Searching among crystals that contain tin for a target band gap

Which of 11 crystals that contain tin has a band gap of 1.540 eV, within 0.090 eV? The band gap is calculated for one candidate at a time with HSE06 in VASP. The calculations start from structures that had been relaxed with PBE. The table below lists the known mean atomic mass of every candidate.

```
candidate	structure	mean atomic mass (u)
K2Sn2SbP	P3m1	78
K2Sn2O3	R-3m	52
Si3Ge3Sn2	P3m1	67
SrSnN2	P4/nmm	59
SnPbB12	P4/mmm	33
Si4GeSnC2	Pm	41
MgNb2SnO8	Amm2	38
Sn5Se2S3	Imm2	85
SnPbSe2	R-3m	121
GeSnO4	Pmn2_1	43
ZnSnO3	R32	46
```

The choice of the next candidate follows a tendency seen in earlier results for crystals that contain tin, where a higher mean atomic mass mostly goes with a smaller band gap. The first candidate is GeSnO4, with a band gap of 2.391 eV. This is too high, so a crystal with a higher mean atomic mass comes next: SrSnN2, whose mean atomic mass is 59 u. It gives 1.504 eV. This value agrees with the target of 1.540 eV within the tolerance, so this crystal is the one looked for.